### Search over strain along [100] under uniaxial stress for a target minimum direct gap of ZnGeN2 (Pna2_1)

Goal: a minimum direct gap of 2.922 eV (tolerance 0.004 eV) for ZnGeN2 (Pna2_1), by adjusting the strain along [100] under uniaxial stress. Method: mBJ in VASP. The crystal structures were relaxed beforehand with r2SCAN. I can only run calculations at the following settings: 0, +0.75, +1.5 and +2.25 %.

Starting point: 0 %, result 2.959 eV.

I started at the end of the available range and got a value that was too high. That leaves only the settings on one side, and I continued with +1.5 %, which gave 2.919 eV.

The result lies within the tolerance of the target, so no further runs are needed.

By interpolation between the runs, the value would equal 2.922 eV at about +1.387 %.